The aim is to find the strain along [111] under uniaxial stress that gives LaAlO3 (cubic perovskite) a minimum direct gap of 3.566 eV, to within 0.020 eV. We run calculations with PBE in SIESTA 5.4.2 to find it. Only the following settings are possible for the runs: -4.5, -3, -1.5 and 0 %.

We begin with a run at 0 %. It gives 3.602 eV.

The search started at one end of the range, and the result was too high. That leaves only the settings on one side. I chose -3 % for the next run. The result was 3.417 eV.

The target falls between the runs at -3 % and 0 %. The next run is at -1.5 %, in between. It gives 3.514 eV.

The search ends without a match. The target is 3.566 eV. The results for -1.5 % and 0 % lie on either side of it, but neither is close enough. The best is 0 %, which gave 3.602 eV. Linear interpolation puts the target at about -0.6 %.